### Finding a crystal with a target ionisation energy among films that contain tin

I ask which of 9 films that contain tin has an ionisation energy of 7.901 eV, within 0.100 eV, and calculate the ionisation energy one candidate at a time with PBEsol in VASP 6.6.1.

The mean nearest-neighbour distance of each candidate is known from earlier calculations and is listed in the table below.

```
candidate          crystal structure                   film  mean nearest-neighbour distance (Å)
Sn4PbSe5(110)                 I4/mmm                  6.0 Å                               2.7419
Mg2SnO4(010)                    Pbam                  4.9 Å                               1.9154
SnPb2Te2Se(10-10)              P-3m1                 15.4 Å                               2.9905
Cs2SnI4Br2(110)                 Imm2                 13.2 Å                               2.9927
SnO2(001)                       Pbcn                 13.1 Å                               2.0292
SnSiO4(010)                   P2_1/c                  6.8 Å                               1.7855
HfSnO4(010)                        –  7 Å, O at the surface                               1.9995
PbSnS2(010)                     Amm2                 10.2 Å                               2.5862
ZnSnTeC(11-20)                   R3m                  3.8 Å                               2.1320
```

In earlier results for films that contain tin, candidates with a larger mean nearest-neighbour distance mostly showed a lower ionisation energy. I choose the next candidate accordingly.

I start with ZnSnTeC(11-20), whose ionisation energy comes out as 5.064 eV.

The result falls short of the target. I therefore choose SnSiO4(010), whose mean nearest-neighbour distance is smaller at 1.7855 Å, and obtain 7.920 eV.

The value agrees with 7.901 eV within the tolerance, so this crystal is the answer to the search.